Setting the density of Ga3In3Se4S2 (Cm) by varying the strain along [100] under uniaxial stress

We look for the strain along [100] under uniaxial stress that brings the density of Ga3In3Se4S2 (Cm) to 4.965 g/cm³, allowing a tolerance of 0.005 g/cm³. The calculations use SevenNet-0+D3(BJ) in SevenNet. Calculations are available only at -3, -2, -1 and 0 %, so the answer has to be one of these settings.

The search opens with a run at 0 %, which gives 4.901 g/cm³.

With the value too low, the relevant fact is that stretching a crystal usually lowers its density. Accordingly the next run uses -1 %, giving 4.935 g/cm³.

Fitting a straight line to the last two runs puts the target at about -1.9 %. We take -2 %, as close as we can get, and find 4.968 g/cm³.

This lies within the tolerance, so 4.965 g/cm³ counts as reached after three runs in total.